Finding the pressure that gives La2ScTiO6 (P4/mmm) a chosen lattice parameter a

At which pressure does the lattice parameter a of La2ScTiO6 (P4/mmm) equal 4.009 Å, within 0.003 Å? Calculations with PET-OMat-S in UPET settle it. Only 0, 2, 4 and 8 GPa can be used. Other settings are not available for runs.

First run: at 0 GPa, the value is 4.024 Å. The value so far is too high. It is known that pressure usually shortens the lattice parameters. The next setting is therefore 4 GPa. It gives 3.994 Å. The last two runs define a straight line. It meets the target near 2.0 GPa. The run is made at 2 GPa, the nearest setting, and gives 4.008 Å. This is within the tolerance. The search ends.